Our task is to find the biaxial strain in the (100) plane that brings the band gap of InTe (I4/mcm) to 0.21 eV, within 0.01 eV. Each trial is a calculation with HSE06, run in the unnamed code. Not every setting can be computed. The runs are limited to -2.4, -1.6, -0.8 and 0 %.

The search begins at 0 %, and this run gives 0.33 eV. The first setting tried was the outermost one available. The value it produced was too high. Only one direction is left open. The next run uses −0.8 % and returns 0.29 eV.

The last two runs define a straight line. It meets the target at about −2.40 %, so we take the nearest setting, −2.4 %. The result is 0.21 eV. That value is near enough to the target, so we stop after three runs.